Which of 11 crystals of space group P3m1 that contain nitrogen reaches a maximum zone-centre phonon frequency without LO shift of 655 cm⁻¹, within 5 cm⁻¹? To answer this, I computed the maximum zone-centre phonon frequency without LO shift of one candidate at a time with PBEsol in VASP. Earlier calculations provide the volume per atom for each of the candidates. These values are collected in the table below.

| candidate | volume per atom (Å³) |
|---|---|
| YAl3N4 | 12.11 |
| ScGaInN3 | 11.06 |
| ScIn2N3 | 15.05 |
| TaCr3CN3 | 8.73 |
| YGa2N3 | 13.40 |
| MgGePN | 16.70 |
| Ta2WCN2 | 10.58 |
| TaVCN | 9.90 |
| Ga2SbAsN2 | 17.11 |
| VWCN | 9.46 |
| Al3SbAsN | 19.83 |

Earlier results for crystals of space group P3m1 that contain nitrogen show that those with a larger volume per atom mostly have a lower maximum zone-centre phonon frequency without LO shift. I used this trend to guide the choice of candidates.

The search opened with YAl3N4, which yielded 804 cm⁻¹.

Since the result is above the target, the next candidate was Al3SbAsN, with a larger volume per atom of 19.83 Å³. This gave 655 cm⁻¹.

The crystal thus meets the criterion, and the search was complete after two runs.